Searching crystals of the CsCl type for a target mean nearest-neighbour distance

This section describes a search over 14 crystals of the CsCl type. The target is a mean nearest-neighbour distance of 2.489 Å, with a tolerance of 0.010 Å, and each mean nearest-neighbour distance is computed with vdW-DF-cx in VASP 6.6.1, one candidate at a time. For every candidate we already know the mean atomic mass, as listed below.

| candidate | mean atomic mass (u) |
|---|---|
| MoSb | 108.9 |
| FeMo | 75.9 |
| NbMo | 94.4 |
| TiRu | 74.5 |
| RuSi | 64.6 |
| AlNi | 42.8 |
| FePd | 81.1 |
| TiAg | 77.9 |
| AlRu | 64.0 |
| AlIr | 109.6 |
| FePt | 125.5 |
| SnSb | 120.2 |
| NiMo | 77.3 |
| AlRh | 64.9 |

Among crystals of the CsCl type, a higher mean atomic mass mostly goes with a larger mean nearest-neighbour distance, according to earlier results. This guided which candidate to try next. The search begins with FePt. Its mean nearest-neighbour distance is 2.615 Å. Since the value is too high, the next choice is AlIr, with a lower mean atomic mass of 109.6 u. Its result is 2.597 Å. Too high, so we move to a lower mean atomic mass. The candidate NbMo has 94.4 u and gives 2.777 Å. With NbMo the value went the wrong way, contrary to the rule of thumb. This shows that the mean atomic mass alone does not decide the result, and the search goes on. Since the value is too high, the next choice is AlRu, with a lower mean atomic mass of 64.0 u. Its result is 2.583 Å. A linear estimate from the last two results gives a mean atomic mass of about 49.3 u. The closest remaining candidate is AlNi, at 42.8 u. It gives 2.486 Å. This crystal is the one the search was after. Finding it took five runs in total.